Target: an effective hole mass of 0.65 mₑ for ScPb2SbO6 (Imm2), tolerance 0.01 mₑ. Variable: biaxial strain in the (100) plane. Calculations: AM05 in VASP 6.6.1. Structural relaxation was done separately, with PBE, prior to these calculations. Only the settings -2.4, -1.6, -0.8 and 0 % can be run.

The first run, at 0 %, gives 0.74 mₑ. First run at an extreme setting: value too high. Remaining settings are all on one side. Next run: -0.8 %, result 0.70 mₑ. A straight line through the last two runs reaches the target at about -1.80 %. The nearest available setting is -1.6 %, which gives 0.65 mₑ. This satisfies the tolerance, so no further runs are needed. Total: three runs.